Which pressure gives NiSi3P4 (I-42m) a volume per atom of 16.9 Å³, to within 0.1 Å³? Runs with PBE in GPAW settle the question. Only the settings 0, 2, 4 and 6 GPa are available for runs.

You start at 0 GPa and obtain 17.8 Å³.

So far the result is too high. We know that pressure lowers the volume per atom. This tells us which side to search, and the next run uses 2 GPa, which gives 17.4 Å³.

A straight line through the last two runs reaches the target at about 4.5 GPa. The nearest available setting is 4 GPa, which gives 17.1 Å³.

A linear estimate from the last two runs points to about 5.3 GPa. You take the closest setting, 6 GPa, and get 16.9 Å³.

This lies within the tolerance, so the search stops.